Matching the density of GaAs (zinc blende) to a goal through the share of As replaced by Sb

We want to find the share of As replaced by Sb at which GaAs (zinc blende) has a density of 5.293 g/cm³, give or take 0.010 g/cm³. To find it, we run PBEsol calculations in VASP 6.6.1. The available settings are limited to 0, 25, 50 and 75 %.

The first calculation is done at 75 %. It comes out at 5.518 g/cm³. The value from the first run, made at one end of the range of settings, is too high. The remaining candidates all lie on one side of it. Taking 50 % next, we get 5.459 g/cm³. The change helped but fell short, so we continue in the same direction to 25 %, which yields 5.382 g/cm³. The step was in the right direction, so we keep going and run at 0 %. The result is 5.295 g/cm³. That is within the tolerance, so the search ends here.